## Picking one of the crystals of four elements by its mean nearest-neighbour distance

Here we ask which of 13 crystals of four elements comes within 0.040 Å of a mean nearest-neighbour distance of 2.660 Å. Calculations with PBEsol in Quantum ESPRESSO are run for one candidate after another. We already know the mean atomic mass of all candidates, as the following table shows.

```
candidate   structure  mean atomic mass (u)
Y2InPdPb4      P4/mmm                 153.5
Cs2MnTlH6       Fm-3m                  53.1
Ti2SnPb3O9       Cmmm                  65.3
SrScSi2Sn2       Amm2                  71.0
La2HgSi2Pb       Imm2                 123.6
Zn3Cd2HgS6         Pm                  67.8
Mg3Zn3Te5S       P3m1                  78.3
CoNi2PdGe4         Pm                  71.7
Al2GaIn5P8       Fmm2                  59.1
Al3Ga3PN5          Cm                  32.6
LiAl2CuPd4       R-3m                  68.8
InBTeF4         F-43m                  47.0
BaRu2PbO6    P4_2/mcm                  64.3
```

Earlier results show that, for crystals of four elements, the mean nearest-neighbour distance is mostly larger where the mean atomic mass is higher. This is the rule we use to pick candidates.

Our first calculation is for InBTeF4, with a result of 1.899 Å. Too low. The next candidate should have a higher mean atomic mass, so we pick La2HgSi2Pb, with 123.6 u, and get 2.791 Å. The value lies above the target, so we turn to Mg3Zn3Te5S, whose mean atomic mass of 78.3 u is lower. It comes out at 2.604 Å. So the search ends without a match. Going by the results so far and the rule that guided the search, the crystal we want should have a mean atomic mass between 78.3 u and 123.6 u, but none of the untried candidates falls in that range. The closest result was that of Mg3Zn3Te5S, at 2.604 Å.